## Matching the uniaxial stress of Hf3Nb4C3N4 (Cm) to a goal through the strain along [010] under uniaxial stress

At what strain along [010] under uniaxial stress does the uniaxial stress of Hf3Nb4C3N4 (Cm) come to 4.0 GPa, within 0.4 GPa? Calculations with r2SCAN in VASP answer this. The available settings are limited to -1, -0.5, +0.5 and +1 %.

At -0.5 %, the first calculation yields -2.3 GPa. Our current value is too low, and more stretching needs more tensile stress. The search therefore moves to +0.5 %, which gives 2.2 GPa.

The last two runs, joined by a straight line, put the target at roughly +0.90 %. At +1 %, the closest setting to that, the result is 4.2 GPa. This is close enough to the target, and no further runs are needed.